Looking through crystals of three elements for a wanted band gap

Search over 13 crystals of three elements for a band gap of 1.781 eV, to within 0.100 eV. Calculations: PBE+D3(BJ) in GPAW 26.7.0, one crystal at a time. Before these runs the structures were relaxed with a different method, PBEsol.

Candidates with their known mean atomic mass:

```
candidate  structure  mean atomic mass (u)
AlGaS3            Cm                 38.58
GePb2C          P3m1                124.76
Zn3SeS2         Imm2                 56.54
LiGaS2         P-3m1                 35.20
GaAu4Pb           R3                177.47
MgSiN2           R3m                 20.10
MgCO3           R-3c                 16.86
MgZnTe2         P3m1                 86.22
LiAg2Bi      Heusler                107.92
CuAg2Sb       Pmn2_1                100.26
Ba4As2O       I4/mmm                102.17
LiBiO3          R-3c                 52.78
GaAsO4        P3_121                 34.77
```

Within crystals of three elements, earlier results suggest that a higher mean atomic mass mostly means a smaller band gap. Candidates picked with that in mind.

The first crystal calculated is MgCO3, giving 5.076 eV.

Going to a higher mean atomic mass because the value is too high: GePb2C, mean atomic mass 124.76 u, result 0.000 eV.

Linear estimate from the last two results: target near a mean atomic mass of 86.90 u. Closest remaining candidate is MgZnTe2 (86.22 u). Result: 1.364 eV.

From a linear estimate the target should lie at a mean atomic mass of about 74.44 u. The nearest candidate still untried is Zn3SeS2, at 56.54 u, which gives 1.819 eV.

This crystal meets the target of 1.781 eV. Search ended after four runs.